My aim was to find a crystal among 12 crystals of two elements with a maximum zone-centre phonon frequency without LO shift of 291.7 cm⁻¹, allowing a deviation of 20.0 cm⁻¹. Each candidate was calculated separately with HSE06 in the unnamed code.

From earlier calculations, I already knew the mean nearest-neighbour distance of each candidate. These values are listed here:

```
candidate	structure	mean nearest-neighbour distance (Å)
TiSe2	rutile	2.475
PtRu3	Cu3Au type	2.682
BN	zinc blende	1.557
Sc2Se3	C2/m	2.638
RuO2	rutile	1.910
FeSb	P6/mmm	2.749
Al2Cu	I4/mcm	2.524
HgS	rock salt	2.754
PtMo	Pmma	2.712
PtRh2	Immm	2.688
Fe3As	Cu3Au type	2.645
SiSn	P3m1	2.600
```

Earlier results for crystals of two elements show that those with a larger mean nearest-neighbour distance mostly have a lower maximum zone-centre phonon frequency without LO shift. I used this to guide my choice.

1. For TiSe2, the first candidate, I got a maximum zone-centre phonon frequency without LO shift of 331.6 cm⁻¹.
2. The value was too high. I therefore picked Al2Cu, with a larger mean nearest-neighbour distance of 2.524 Å, and got 316.2 cm⁻¹.
3. Because the result was too high, I looked for a larger mean nearest-neighbour distance and chose SiSn at 2.600 Å. I got 357.6 cm⁻¹.
4. Against my expectation, SiSn moved the result away from the target. So other things besides the mean nearest-neighbour distance must play a role, and I carried on. Since the result was above the target, I moved to a larger mean nearest-neighbour distance and tried PtRh2 (2.688 Å), which gave 186.6 cm⁻¹.
5. A linear estimate from the last two results pointed to a mean nearest-neighbour distance of about 2.634 Å. I picked Sc2Se3, with 2.638 Å, as the closest remaining crystal and obtained 306.7 cm⁻¹.

This crystal is the one I was looking for, so the search ended there.